At which biaxial strain in the (111) plane does the mean nearest-neighbour distance of TiNi4GeO8 (F-43m) come to 1.863 Å, within 0.001 Å? I used rigid-ion Morse calculations in LAMMPS to find out. Calculations are possible at 0, +0.75, +1.5 and +2.25 % only, and at no other setting.

A first calculation at 0 % gives 1.855 Å. The current value is too low. From physics, stretching a crystal usually moves its atoms apart. The next setting is therefore +0.75 %, and there the value is 1.858 Å.

Drawing a straight line through the last two points puts the target at about +2.00 %. At +2.25 %, the closest available setting, the result is 1.866 Å. A straight line through the two latest runs points to about +1.69 %. The nearest available setting is +1.5 %, where I obtained 1.862 Å. I accepted this value, since it lies within the tolerance, and made no further runs.